Here I look among 14 crystals of space group Pm-3m for one with a maximum atomic spin moment of 0.71 μB within 0.10 μB, calculating each candidate in turn with PBE in Quantum ESPRESSO 7.5. The table below shows the volume per atom for every candidate, taken from earlier calculations.

```
candidate  volume per atom (Å³)
Mn3IrN                    11.88
Co3AlB                    10.66
MnIr3N                    13.57
Fe4N                      10.89
Cu3RhN                    11.51
LiCo3C                    10.26
ZnCo3N                    10.46
Mn3GaP                    16.96
AlFe3B                    11.10
GaFe3N                    10.90
Fe4C                      10.63
Fe3PdN                    11.47
LiNi3C                    10.59
ZnFe3C                    10.67
```

Earlier results for crystals of space group Pm-3m show that those with a larger volume per atom mostly have a larger maximum atomic spin moment. I use this to choose the next candidate.

My first choice is ZnFe3C, which gives 1.36 μB. To bring the value down I need a smaller volume per atom, so I calculate ZnCo3N (10.46 Å³) and find 0.93 μB. The value is too high, so the next candidate is LiCo3C, with a smaller volume per atom of 10.26 Å³. It yields 0.72 μB. The result is within the tolerance, so this is the crystal I wanted.